Which of the films that contain rubidium has the work function we want

Here's the question. We have 11 films that contain rubidium. Which one has a work function of 4.0 eV, within 0.1 eV? We calculate the work function with PBEsol in VASP, one candidate at a time.

The table below shows the mean nearest-neighbour distance for each candidate. We have these from earlier calculations.

| candidate | crystal structure | film | mean nearest-neighbour distance (Å) |
|---|---|---|---|
| CsRb3(110) | Fm-3m | 12.0 Å | 4.849 |
| Cs2Rb3O10(100) | – | 10 Å, Cs at the surface | 1.804 |
| RbHfAgTe3(010) | P2_1/m | 6.2 Å | 2.871 |
| Rb2WCl6(111) | Fm-3m | 11.4 Å | 2.596 |
| RbO2(100) | – | 10 Å, Rb at the surface | 1.806 |
| CsRb3Ba2(010) | – | 13 Å, Ba at the surface | 4.690 |
| Rb2SnPbTe4(100) | – | 7 Å, Rb at the surface | 3.098 |
| CsRb2(110) | – | 8 Å, Rb at the surface | 4.905 |
| Rb3AuHg2S3(100) | – | 10 Å, Hg at the surface | 2.788 |
| Rb3K2O10(100) | – | 10 Å, K at the surface | 1.797 |
| Rb2BaZn6Sn6(100) | – | 7 Å, Rb at the surface | 2.877 |

Earlier results for films that contain rubidium show a pattern. Those with a larger mean nearest-neighbour distance mostly have a smaller work function. We use that to pick the next candidate.

We start with Rb2SnPbTe4(100). Its work function comes out at 1.7 eV. Below target. Next is Rb3K2O10(100), whose mean nearest-neighbour distance is smaller, at 1.797 Å. We get 4.0 eV. Good. This is the crystal we wanted.